## Which of the crystals of space group I-42d has the elastic constant C13 we want

Here there are 14 crystals of space group I-42d, and the goal is the one whose elastic constant C13 comes to 31.3 GPa, within 4.0 GPa. Each candidate is calculated separately with PBEsol, using the unnamed code.

The earlier calculations give us the volume per atom of every candidate, as the table shows:

```
candidate   volume per atom (Å³)
GeO2                       16.10
GaAlSb2                    28.86
Al2GeSe                    23.62
InAlSb2                    31.70
MgSiP2                     20.71
CO2                         7.59
Mg2GeO4                    12.10
AlGaBi2                    31.89
MgSiN2                     10.61
MgSiAs2                    23.30
Hf2AlPt2Sb                 20.19
Ga2SiS                     21.32
InCuSe2                    24.07
AlAuTe2                    29.46
```

Among earlier results for crystals of space group I-42d, those with a larger volume per atom mostly have a lower elastic constant C13, so that is what guides the choice here.

Our first pick is InAlSb2. It comes out at 37.0 GPa. We're above the target, so we pick AlGaBi2, whose volume per atom of 31.89 Å³ is larger. That gives 32.6 GPa. With that result, close to 31.3 GPa, this crystal is the one the search was looking for.